Among 9 crystals that contain molybdenum, we look for a formation energy of -0.757 eV/atom, give or take 0.080 eV/atom. The candidates are calculated one after another using r2SCAN+rVV10 in the unnamed plane-wave code. For every candidate, the mean atomic mass is already known and listed here.

| candidate | structure | mean atomic mass (u) |
|---|---|---|
| Na2MoO4 | spinel | 29.4 |
| Mo2N | P-31m | 68.6 |
| MoO3 | P6/mmm | 36.0 |
| Ni4Mo | I4/m | 66.1 |
| W3MoO12 | P4 | 52.5 |
| MoGeO2 | R-3m | 50.1 |
| MoSe2 | R3m | 84.6 |
| WMoTe4 | C2/m | 131.7 |
| WMoSe4 | Pmma | 99.3 |

For crystals that contain molybdenum, earlier results suggest a simple guide: a higher mean atomic mass usually comes with a higher formation energy. The search begins with Na2MoO4, which gives -2.260 eV/atom. The value falls short, so we look for a higher mean atomic mass. MoSe2 has 84.6 u and gives -0.755 eV/atom. That matches the target of -0.757 eV/atom, so this is the crystal we were looking for, found after two runs.